Using VASP with PBEsol, runs for Sr2HfMnO6 (P4/mmm) at different values of biaxial strain in the (001) plane are made until the in-plane stress comes within 1.00 GPa of −10.29 GPa. We can run at -2.4, -1.2, +1.2 and +2.4 %, with nothing in between.

First run at +2.4 %: 8.08 GPa. Current result is too high, and more stretching needs more tensile stress. That points to +1.2 %, which comes out at 4.35 GPa. A straight line through the last two runs reaches the target near −3.5 %. The nearest available setting is −2.4 %, which gives −10.94 GPa. This meets the tolerance. Search finished.